Calculations with PBEsol in the unnamed code were used to find the biaxial strain in the (001) plane at which the density of Si3CO8 (C2) is 2.72 g/cm³, within 0.01 g/cm³. There are no runs outside -1.5, -0.75, 0, +0.75 and +1.5 %, so intermediate settings cannot be checked.

First run, at 0 %: 2.65 g/cm³. The value so far is too low. Since stretching a crystal usually lowers its density, the next setting to try is -1.5 %, which gives 2.72 g/cm³. That is close enough to 2.72 g/cm³ to be within the tolerance, so no further runs are needed.